Calculations with PBE in Quantum ESPRESSO determine which pressure brings the basal-plane product of resistivity and mean free path of Mg (hcp) to 9.77 ×10⁻¹⁶ Ω m², within 0.01 ×10⁻¹⁶ Ω m². Only the settings 0, 0.5, 1 and 1.5 GPa are accessible to the calculations.

A first calculation at 0 GPa gives 9.63 ×10⁻¹⁶ Ω m². Because the starting setting lies at the edge of the range and its result is too low, the remaining settings all lie on one side. Of these, 1 GPa is run next and yields 9.71 ×10⁻¹⁶ Ω m².

A straight line through the two latest results gives about 1.75 GPa. The nearest setting that can be used is 1.5 GPa. It gives 9.76 ×10⁻¹⁶ Ω m². That lies within the tolerance, so no further run is needed. Total: three runs.